At which share of S replaced by Se does the maximum zone-centre vibration frequency of PbS (rock salt) reach 80.6 cm⁻¹, within 1.0 cm⁻¹? Runs with PBE in GPAW answer this. The choice is limited to 0, 25, 50, 75 and 100 %, since calculations are possible at these settings and at no others.

First, 50 %: the run gives 94.7 cm⁻¹. Too high, but the direction is not yet clear from a single run. A second run at 100 % gives 80.7 cm⁻¹. This is within the tolerance. The search is complete after two runs.